The question is which of 8 crystals of space group Pm has a Young's modulus of 200 GPa, within 6 GPa. The Young's modulus is calculated for one candidate at a time with SevenNet-l3i5+D3(BJ) in SevenNet. Earlier calculations provide the mean nearest-neighbour distance for every candidate. These values are given in the following table.

| candidate | mean nearest-neighbour distance (Å) |
|---|---|
| In8Te3Se3S2 | 2.6771 |
| Sn4SeS7 | 2.5907 |
| Ge3Sn3N8 | 1.9020 |
| Bi4Se5S | 2.8597 |
| Si3Ge2SnN8 | 1.7861 |
| La3YO6 | 2.3479 |
| In4Se3S | 2.6103 |
| Si4GeSnN8 | 1.7639 |

For crystals of space group Pm, the Young's modulus is mostly lower where the mean nearest-neighbour distance is larger, according to earlier results. This relation informs the selection. Beginning with Ge3Sn3N8, the calculation yields a Young's modulus of 108 GPa. As the value is too low, a candidate with a smaller mean nearest-neighbour distance is selected, namely Si4GeSnN8, with 1.7639 Å. Its result is 197 GPa. The result matches the target of 200 GPa within the tolerance, so this crystal is the one sought, found after two runs.